### Search for the share of Cl replaced by Br that gives NaCl (rock salt) the wanted electronic permittivity

Using Quantum ESPRESSO with PBEsol, a series of runs for NaCl (rock salt) was made to locate the share of Cl replaced by Br that gives an electronic permittivity of 2.574 to within 0.020. At 0, 25, 50, 75 and 100 %, and at no other setting, runs could be performed.

At 50 %, the initial value is 2.747. This is above the target, and since a single run does not show which direction to take, a second run follows at 100 %, giving 2.935.

From a straight line through the two most recent results, the target should be met at roughly 4 %. At 0 %, the nearest available setting, the result is 2.569. Since this is within the tolerance, no further runs are needed, and the search is complete after three runs.